### Finding the biaxial strain in the (001) plane that gives MgSiO3 (C2/m) the wanted density

At which biaxial strain in the (001) plane does MgSiO3 (C2/m) have a density of 3.14 g/cm³? We accept a deviation of 0.01 g/cm³. The calculations use rigid-ion Morse in LAMMPS. You can run the calculation at 0, +1.5, +3 and +4.5 %, but at no other setting.

First we calculate at 0 %. This gives 3.28 g/cm³. With +3 % we get 3.14 g/cm³. We chose this setting because the last value was too high and stretching a crystal usually lowers its density. This is close enough to 3.14 g/cm³. We stop after two runs.